To identify which of 15 crystals of three elements had a minimum direct gap of 1.901 eV within 0.100 eV, the candidates were calculated individually with WC in Elk. The calculations used structures that had previously been relaxed with PBEsol.

The candidates are listed below together with their mean atomic mass, which was known in advance.

| candidate | mean atomic mass (u) |
|---|---|
| YNiBi (half-Heusler) | 119 |
| Lu2SeO2 (P-3m1) | 92 |
| Pb6SeS5 (P-3m1) | 124 |
| Cd2SeS (P-4m2) | 84 |
| LaLuO3 (P3m1) | 72 |
| ZrPtSn (half-Heusler) | 135 |
| LiMgAs (half-Heusler) | 35 |
| TiNiSn (half-Heusler) | 75 |
| K2PtF6 (P-3m1) | 43 |
| MgZn2S3 (P3m1) | 42 |
| YInN2 (R-3m) | 58 |
| Rb3BrCl2 (P-3m1) | 68 |
| BaSnO3 (cubic perovskite) | 61 |
| ZrCoSb (half-Heusler) | 91 |
| KNbO3 (R3m) | 36 |

Among crystals of three elements, a higher mean atomic mass had been found mostly to go with a smaller minimum direct gap in earlier results. The search made use of this trend.

Pb6SeS5 was calculated first, and its minimum direct gap was found to be 0.180 eV.

Being too low, the result led to the choice of Cd2SeS, a crystal with a lower mean atomic mass of 84 u, which yielded 0.646 eV.

As the value fell short of the target, the next candidate was YInN2, whose mean atomic mass was lower at 58 u. The result was 1.911 eV.

This result identified the crystal that had been sought, after three runs.